The question addressed here is at which pressure the density of RbPbI2Br (P4/mmm) reaches 4.47 g/cm³, within 0.03 g/cm³, and calculations with VASP at the PBE level are used to answer it. In practice this question can only be addressed at 0, 1, 2 and 3 GPa, since these are the only settings at which runs are possible.

A calculation at 0 GPa provides the starting value of 4.25 g/cm³. The result so far was too low, and since pressure raises the density, the next run used 2 GPa, which gave 4.69 g/cm³. Linear estimation from the two most recent results places the target near 1.0 GPa. The closest setting on offer is 1 GPa, where the result is 4.49 g/cm³. This value is within the tolerance of the target, so no further runs were needed, and the search was complete after three runs.